The aim is the biaxial strain in the (0001) plane that brings the density of Ti (P6/mmm) to 4.766 g/cm³ within 0.006 g/cm³. The calculations use PET-OMat-S in UPET 0.3.1. Calculations are available only at -1.5, -1, -0.5 and 0 %.

The calculation at 0 %, the starting point, gives 4.636 g/cm³. It is known that stretching a crystal usually lowers its density. As the result was too low, the search moved to −0.5 % and obtained 4.678 g/cm³. A straight line through the two most recent points meets the target near −1.55 %. The run at −1.5 %, the nearest possible setting, yields 4.764 g/cm³. The result meets the target of 4.766 g/cm³ within the tolerance, ending the search after three runs.

The runs described above are listed below in the order in which they were made.

\begin{tabular}{lr}
\hline
strain (\%) & density (g/cm³) \\
\hline
0 & 4.636 \\
-0.5 & 4.678 \\
-1.5 & 4.764 \\
\hline
\end{tabular}